It is to be determined at which biaxial strain in the (010) plane the band gap of InOF (Fddd) is 1.319 eV, with a tolerance of 0.010 eV. PBE calculations in GPAW 26.7.0 are used for this. For this question, results can be obtained at -0.75, 0, +0.75 and +1.5 % only.

A first run was made at −0.75 %, giving 1.472 eV.
The first run used an extreme setting and gave too high a value. The search can therefore proceed in one direction only, and 0 % is selected next. The result is 1.398 eV.
A linear estimate from the last two runs places the target near +0.80 %. The closest available setting is +0.75 %, where 1.321 eV was obtained.
The value is accepted, since it falls within the tolerance of the target. The search ends after three runs.

The table below lists every run described above, in chronological order.

```
strain (%)  band gap (eV)
−0.75               1.472
0                   1.398
0.75                1.321
```